Which of 12 crystals that contain zinc reaches a longitudinal speed of sound of 4.095 km/s, to within 0.100 km/s? Candidates are calculated in turn with MACE-MPA-0 in MACE. Known values of mean atomic mass for the candidates are as follows.

```
candidate           mean atomic mass (u)
MgZnCd2SO3 (Pm)                     49.3
Sr2ZnPd2 (C2/c)                     90.7
LiZnGe (P6_3mc)                     48.3
MgZnCd2S4 (P3m1)                    55.3
Eu3Zn6As4P2 (C2/m)                  80.7
MgZnCu2O4 (Pm)                      35.1
MgZnCd2S2O2 (Amm2)                  51.3
MgZnHg2Te4 (Pmm2)                  125.2
Zn4Cd2TeSe2S3 (Cm)                  72.3
Hf2ZnHgO6 (R32)                     71.9
ZnSiO3 (Pnma)                       28.3
Mg2Zn3O5 (Imm2)                     32.5
```

The choice is guided by earlier results for crystals that contain zinc: in these, a higher mean atomic mass mostly comes with a lower longitudinal speed of sound. The search opens with MgZnCu2O4, at 5.714 km/s. The next candidate, Hf2ZnHgO6, has a higher mean atomic mass of 71.9 u, chosen because the last result was too high. Its result is 5.405 km/s. A value that is too high calls for a higher mean atomic mass, so Sr2ZnPd2, whose mean atomic mass is 90.7 u, is calculated next, giving 3.416 km/s. A linear estimate from the last two results places the target near a mean atomic mass of 84.3 u. The closest remaining candidate is Eu3Zn6As4P2 (80.7 u), which yields 4.086 km/s. The search therefore ends here, with this crystal as the one sought.